The question is which of 12 crystals of three elements has a density of 10.45 g/cm³, within 0.30 g/cm³. I calculate the density with PBE in the unnamed plane-wave code, one candidate at a time. Here is the known mean atomic mass of every candidate.

| candidate | structure | mean atomic mass (u) |
|---|---|---|
| CaMg6V | Amm2 | 29.6 |
| HfPb2Sb3 | C2/m | 159.7 |
| TiAsS3 | cubic perovskite | 43.8 |
| Sr5AlO2 | P4/mmm | 62.1 |
| ZrTi3Ge8 | C222 | 68.0 |
| Cd5Se3S2 | R3m | 86.3 |
| Be4B2Se | P6/mmm | 19.5 |
| HfNiO4 | P6/mmm | 50.2 |
| SiSeF2 | P6/mmm | 36.3 |
| GaIn2P3 | R-3m | 65.4 |
| AlWB | Cmcm | 73.9 |
| YAl5N6 | P31m | 25.7 |

I let earlier results for crystals of three elements guide the choice. In those, the density is mostly higher where the mean atomic mass is higher. I start with HfNiO4, which gives 8.47 g/cm³. Too low, so I move to a higher mean atomic mass. AlWB has 73.9 u and comes out at 10.47 g/cm³. That is within the tolerance, so this is the crystal the search was for.